GaInP2 (Cm): strain along [100] under uniaxial stress needed for a given minimum direct gap

GaInP2 (Cm), minimum direct gap. Want 1.11 eV, within 0.01 eV. Will scan strain along [100] under uniaxial stress. r2SCAN+D4 calculations in VASP 6.6.1. Crystal structures: relaxed with PBE first. The values here were calculated on those. The available settings are -0.75, 0, +0.75 and +1.5 %. Nothing in between can be run.

At 0 % the value is 1.15 eV.

Value too high so far. Direction unknown, so tried −0.75 %. Got 1.19 eV.

A line through the last two points hits the target near +0.75 %. Closest option is +0.75 %. Got 1.11 eV.

This is within the tolerance of the target. The search ends.